For Ba2YTaO6 (P4/mmm), the density depends on the strain along [110] under uniaxial stress. The search seeks a density of 6.850 g/cm³, within 0.007 g/cm³. The calculations use the chgnet package with CHGNet 0.3.0. Calculations are available only at -2, -1, 0, +1 and +2 %.

The search starts at 0 %. This gives 6.778 g/cm³. The last result was too low. In general, stretching a crystal usually lowers its density. This led to -1 % as the next setting, with a result of 6.813 g/cm³. By a linear estimate, the target lies at about -2.1 %. The run is made at -2 %, the nearest possible setting. It yields 6.849 g/cm³. The result lies within the tolerance. No further runs were needed.